At which pressure does the mean nearest-neighbour distance of Hf2CoNi2Si4 (Imm2) reach 2.3583 Å, within 0.0009 Å? Calculations with PET-MAD-S 1.6 in UPET 0.3.1 answer this. We are restricted to the settings 0, 2.5, 5 and 10 GPa, since these are the only ones for which calculations can be run.

The first run, at 0 GPa, gives 2.3788 Å. The value so far is too high. Since pressure usually brings the atoms closer together, the next setting lies on the side that corrects this, and it is 5 GPa. It gives 2.3606 Å. The direction was right but the distance too small. The next run, at 10 GPa, gives 2.3563 Å. The available settings do not allow the target of 2.3583 Å to be met within the tolerance. The two neighbouring settings 5 GPa and 10 GPa bracket it, and 10 GPa comes nearer, with 2.3563 Å. A straight line between their results meets the target at about 7.7 GPa.